Calculations with LDA in SIESTA 5.4.2 are used to identify, among 12 crystals of space group P4/mmm, a crystal with a density of 7.742 g/cm³, within 0.200 g/cm³. Candidates are taken one at a time. The following table gives the known mean atomic mass of every candidate.

| candidate | mean atomic mass (u) |
|---|---|
| CuPbTe2 | 131.5 |
| SrHfSb6 | 124.6 |
| HfAl2PbO6 | 53.6 |
| Al4CoRh | 45.0 |
| Al2CuIr | 77.4 |
| Mn6SiSnC2 | 50.0 |
| Ca2MgPN | 29.9 |
| NaAgO | 49.0 |
| ScHfN2 | 62.9 |
| Cs2TaNbO6 | 63.6 |
| Mg2ZnCdO4 | 36.3 |
| CaMgSe2 | 55.6 |

The choice was guided by a trend found in earlier results for crystals of space group P4/mmm: where the mean atomic mass is higher, the density is mostly higher as well.

ScHfN2 is calculated first and gives 9.539 g/cm³.

The result lies above the target, so Mg2ZnCdO4, whose mean atomic mass is lower at 36.3 u, is calculated next. It yields 5.857 g/cm³.

A linear estimate from the last two results places the target near a mean atomic mass of 49.9 u. The closest remaining candidate is Mn6SiSnC2 (50.0 u), which gives 7.857 g/cm³.

As the result lies within the tolerance, the search ended with this crystal.